Here is the search for a formation energy of -3.40 eV/atom, within 0.10 eV/atom, among 13 crystals that contain niobium. Each candidate was calculated in turn with r2SCAN in VASP. For each candidate, the mean nearest-neighbour distance is known from previous calculations:

| candidate | structure | mean nearest-neighbour distance (Å) |
|---|---|---|
| YNb | CsCl type | 3.130 |
| Ta3NbSi4 | Pmmm | 2.586 |
| Nb5C6 | P6_3/mcm | 2.212 |
| Ta2NbN3 | P-62m | 2.092 |
| TiTa2NbSi4 | Pmm2 | 2.608 |
| NbGaCS | R3m | 2.242 |
| Hf2TaNb2N5 | Imm2 | 2.202 |
| NbS | I4_1md | 2.512 |
| NbW2Si5Ge | Cm | 2.624 |
| NbO2 | I4_1/a | 1.952 |
| LuNbO4 | I4_1/amd | 1.907 |
| NbRe | Cmmm | 2.751 |
| Zr5NbN6 | P-3m1 | 2.272 |

Among crystals that contain niobium, a larger mean nearest-neighbour distance has mostly gone with a higher formation energy in earlier results. That steered which candidate I picked next.

The first candidate was Ta3NbSi4, and its formation energy came out as -0.25 eV/atom. That is too high, so the next candidate needed a smaller mean nearest-neighbour distance: LuNbO4, with 1.907 Å. It gave -3.35 eV/atom. This one fits, and the search ended after two runs.